**MgTi4O8 (R-3m) and biaxial strain in the (0001) plane: a step-by-step search for a wanted mean nearest-neighbour distance**

Suppose we want the mean nearest-neighbour distance of MgTi4O8 (R-3m) to be 2.0104 Å, within 0.0010 Å. At which biaxial strain in the (0001) plane does this happen? We find out through calculations with MACE-MPA-0, run in MACE. Only -1.6, -0.8, 0, +0.8 and +1.6 % are available as settings for the runs, and any answer must be chosen from among them.

We begin with a first run at 0 %, which gives 2.0164 Å. Because the current value is too high, we need to push it the other way. Here a basic physical fact helps: stretching a crystal usually moves its atoms apart. Following it, we choose -0.8 % and obtain 2.0103 Å. That result is close enough to the target, 2.0104 Å, and the search ends after two runs. Interpolating between the calculated points, we estimate that the value would be exactly 2.0104 Å at roughly -0.787 %.